Selection from crystals that contain zinc by maximum zone-centre phonon frequency without LO shift

The search covers 14 crystals that contain zinc, with a target maximum zone-centre phonon frequency without LO shift of 445.23 cm⁻¹ and a tolerance of 10.00 cm⁻¹. The maximum zone-centre phonon frequency without LO shift of one candidate at a time is calculated with PBE in the unnamed code. Values of volume per atom for all candidates are available from previous calculations:

```
candidate           volume per atom (Å³)
Zn3CdSe4 (P3m1)                   25.040
MgZnTe2 (R3m)                     31.968
ZnCuS2 (P3m1)                     18.929
Zn3As2 (P4_2/nmc)                 21.145
ZnCd4S5 (Imm2)                    24.739
Zn3PbTe2SeS (Cm)                  28.242
ZnHg3Se3S (R3m)                   27.762
Mg3Zn4CdO8 (Pm)                   12.768
MgZnTe2 (P3m1)                    31.991
Zn4Cu4AsP3 (P-43m)                15.783
MgZn2PbTe4 (P-4m2)                34.994
ZnS (NiAs type)                   16.823
Zn3Cd3Se5S (P3m1)                 25.973
Zn2CdO3 (Cmc2_1)                  13.653
```

In earlier results for crystals that contain zinc, the maximum zone-centre phonon frequency without LO shift is mostly lower when the volume per atom is larger. This relation is used to select the next candidate.

1. First, Zn3PbTe2SeS is calculated. Its maximum zone-centre phonon frequency without LO shift is 277.99 cm⁻¹.
2. The result is too low. The next candidate, ZnS, has a smaller volume per atom (16.823 Å³) and gives 279.71 cm⁻¹.
3. Too low. Moving to a smaller volume per atom, the next candidate is Mg3Zn4CdO8 (12.768 Å³), with a result of 577.44 cm⁻¹.
4. From a straight line through the last two results, the target corresponds to a volume per atom of about 14.569 Å³. The nearest candidate left is Zn2CdO3, with 13.653 Å³. It gives 497.29 cm⁻¹.
5. With the result too high, the search turns to a larger volume per atom. Zn4Cu4AsP3, with 15.783 Å³, gives 286.46 cm⁻¹.

The search ends without a match. From the results so far and the rule that guided the search, the wanted crystal should have a volume per atom between 13.653 Å³ and 15.783 Å³, but none of the untried candidates lies in that interval. The closest result was that of Zn2CdO3, at 497.29 cm⁻¹.